To find the pressure that gives Ga2InP3 (Imm2) a volume per atom of 21.20 Å³ within 0.09 Å³, I ran a series of PBEsol calculations with VASP. I could run the calculations only at the following settings: 0, 2, 4 and 8 GPa.

My first calculation was made at 4 GPa and gave 20.74 Å³. It is known that pressure lowers the volume per atom. Because the current value was too low, this pointed to 0 GPa as the next setting, and the run there gave 21.72 Å³.

A straight line through the last two runs reaches the target at about 2.1 GPa. The nearest available setting is 2 GPa, and it gave 21.20 Å³. The result meets the target of 21.20 Å³ within the tolerance, which ended the search after three runs.